At what biaxial strain in the (0001) plane does the minimum direct gap of Sc3GaO6 (R3) reach 4.51 eV, within 0.01 eV? Calculations with PBEsol in Quantum ESPRESSO 7.5 are used to answer this. The settings open to calculation are restricted to -2, -1, 0, +1 and +2 %.

The initial run is made at +1 % and gives 4.36 eV. The value falls short of the target. As one run does not reveal the direction, +2 % is tried next, giving 4.15 eV. A straight line through the last two runs reaches the target at about +0.3 %. The nearest available setting, 0 %, gives 4.43 eV. From the last two runs, a linear estimate puts the target at about -0.6 %. At -1 %, the nearest setting to this, the result is 4.48 eV. A linear estimate from the last two results places the target near -1.6 %. The closest setting that can be used is -2 %, which yields 4.51 eV. The result meets the target within the tolerance, and the search stops here, after five runs.